## Looking through crystals of space group Pm for a given minimum direct gap

Among 12 crystals of space group Pm, we want the one that reaches a minimum direct gap of 2.126 eV, within 0.070 eV. We compute the minimum direct gap with LDA in VASP, one crystal after another.

From earlier calculations we already have the volume per atom of each candidate, and we put them in a table.

| candidate | volume per atom (Å³) |
|---|---|
| Cd8Se3S5 | 25.2 |
| Mg3Cd4HgSe8 | 26.7 |
| Zn5CdHg2Te8 | 29.3 |
| Mg3Cd4HgTe8 | 33.0 |
| CaCdSn2O4 | 17.4 |
| Na2TeH2O | 17.4 |
| Mg3Cd4HgS8 | 23.3 |
| B2SbAs | 15.5 |
| RbKH4N2 | 12.7 |
| AlIn7As2P6 | 24.8 |
| YAlGa2N4 | 12.3 |
| BaZr2PbO6 | 14.3 |

Earlier results for crystals of space group Pm show that those with a larger volume per atom mostly have a smaller minimum direct gap. We use that to pick which candidate to try.

We start with Cd8Se3S5, and its minimum direct gap comes out at 0.686 eV. That is too low, so we pick a crystal with a smaller volume per atom: RbKH4N2, at 12.7 Å³, which gives 2.159 eV. That matches what we want, so this crystal is our answer.